# Searching crystals that contain silver for a target elastic constant C12

We look for a crystal with an elastic constant C12 of 55.1 GPa, allowing 4.0 GPa, among 11 crystals that contain silver. One candidate at a time is calculated with PBEsol in VASP. Previous calculations provide the formation energy of each candidate. They are listed in the table below.

```
candidate  structure  formation energy (eV/atom)
GaCu2Ag        F-43m                        0.00
GaAg2BiO4      P-3m1                       −0.90
AlCuAgIr        P3m1                       −0.12
BaAg2Se2      I4/mmm                       −0.88
NiAg2Ru      Heusler                        0.65
MgZnAg2      Heusler                       −0.17
CuAgPdBi       F-43m                        0.05
LiAg2Ge      Heusler                       −0.18
Cu2AgGe      Heusler                        0.08
LiAg2PS4       I-42m                       −0.44
Na2AgI3        P-3m1                       −1.03
```

For crystals that contain silver, previous results suggest a simple guide: where the formation energy is higher, the elastic constant C12 is mostly higher as well. The candidates are picked with this in mind. The first candidate is BaAg2Se2, with an elastic constant C12 of 33.9 GPa. Because this is too low, we try LiAg2PS4, which has a higher formation energy (−0.44 eV/atom), and obtain 39.6 GPa. The result falls short, and the next choice is LiAg2Ge, whose formation energy of −0.18 eV/atom is higher. It yields 74.9 GPa. After three runs, the search ends without a match. The results so far and the rule that guided the search place the wanted crystal at a formation energy between −0.44 eV/atom and −0.18 eV/atom, yet none of the untried candidates falls in that range. The closest result was that of LiAg2PS4, at 39.6 GPa.